**Looking through crystals that contain tungsten for the right formation energy**

I went looking among 8 crystals that contain tungsten for one with a formation energy of -0.173 eV/atom (tolerance 0.040 eV/atom), running the unnamed code with rVV10 on one candidate after another. The mean atomic mass is already known for every candidate, and I list it below.

| candidate | structure | mean atomic mass (u) |
|---|---|---|
| Ti2WSe6 | C2/m | 83.7 |
| WS2 | R3m | 82.7 |
| WTeS | P3m1 | 114.5 |
| WMo3Te8 | Imm2 | 124.4 |
| W2MoO6 | P3m1 | 62.2 |
| ReWTe2Se2 | P3m1 | 130.5 |
| PtWS4 | P2/m | 84.5 |
| WSn3Te8 | P-6m2 | 130.1 |

Earlier results for crystals that contain tungsten show that those with a higher mean atomic mass mostly have a higher formation energy, so I used that to guide my choice. I began with WSn3Te8 and found a formation energy of 0.083 eV/atom. Too high. Next I took WMo3Te8, whose mean atomic mass is lower (124.4 u), and got -0.129 eV/atom. The result exceeded the target, and a candidate with a lower mean atomic mass was chosen, WTeS at 114.5 u. This gave -0.177 eV/atom. So this one fits, and I did not need to look further.